The aim here is to find the share of Si replaced by Sn at which the band gap of Si3Ge3N8 (Pm) reaches 3.24 eV, to within 0.10 eV. This was done with calculations using PBEsol in the unnamed code. Because the available runs cover just 0, 33.3, 66.7 and 100 %, the question can only be answered to the resolution of these settings.

The search began with a run at 66.7 %, giving 1.41 eV. Since this is too low and a single run gives no direction, a second run followed at 33.3 %, giving 2.19 eV. The change was in the right direction but too small, so a run was made further along at 0 %, giving 3.23 eV. This is close enough to 3.24 eV to meet the tolerance, and so the search ended.